## Selecting among magnesium vacancies a crystal with a chosen defect formation energy

The task is to find, among 13 magnesium vacancies, a crystal whose defect formation energy is 7.111 eV, allowing a deviation of 0.300 eV. We calculate the candidates one after another with SevenNet-l3i5 in SevenNet. For each candidate, the outward shift of the neighbours is known from earlier calculations and is shown below.

| candidate | crystal structure | defect | mean outward shift of neighbours (Å) |
|---|---|---|---|
| Mg3ZnO4 | R-3m | Mg vacancy (site 1 of 2), cell of 31 atoms | 0.126 |
| MgSiO3 | C2/m | Mg vacancy, cell of 29 atoms | 0.020 |
| MgScB4 | Pmmm | Mg vacancy, cell of 23 atoms | 0.018 |
| MgScGaO4 | Imma | Mg vacancy, cell of 27 atoms | 0.157 |
| Mg7Zn | P-6m2 | Mg vacancy (site 3 of 3), cell of 71 atoms | -0.035 |
| MgZnCdO3 | P-3m1 | Mg vacancy, cell of 47 atoms | 0.141 |
| MgPb3Se4 | R-3m | Mg vacancy, cell of 31 atoms | 0.117 |
| Mg3P2 | P-3m1 | Mg vacancy (6-fold site), cell of 29 atoms | 0.153 |
| MgAlInO4 | Imma | Mg vacancy, cell of 27 atoms | 0.145 |
| Mg2BiO4 | spinel | Mg vacancy, cell of 27 atoms | 0.201 |
| Mg3CdF8 | Pmmm | Mg vacancy (site 3 of 3), cell of 35 atoms | 0.212 |
| MgGaInO4 | R3m | Mg vacancy, cell of 27 atoms | 0.147 |
| Mg2Zn4Te3Se3 | P3m1 | Mg vacancy (next to 3 Se and 1 Te), cell of 35 atoms | -0.109 |

Within magnesium vacancies, earlier results show that the defect formation energy is mostly higher when the outward shift of the neighbours is larger. This observation guides the choice that follows. A first calculation is made for the Mg vacancy in MgPb3Se4. The result is 2.718 eV. This is too low, so we next choose a crystal with a larger outward shift of the neighbours: the Mg vacancy in Mg3CdF8, whose outward shift of the neighbours is 0.212 Å. It gives 11.803 eV. The last two results define a straight line, which reaches the target at an outward shift of the neighbours of approximately 0.163 Å. The remaining candidate nearest to this is the Mg vacancy in MgScGaO4, with 0.157 Å, and it gives 8.053 eV. This is too high, so we next choose a crystal with a smaller outward shift of the neighbours: the Mg vacancy in Mg3ZnO4, whose outward shift of the neighbours is 0.126 Å. It gives 7.121 eV. Its value matches the target of 7.111 eV within the tolerance, so this crystal is the one we sought.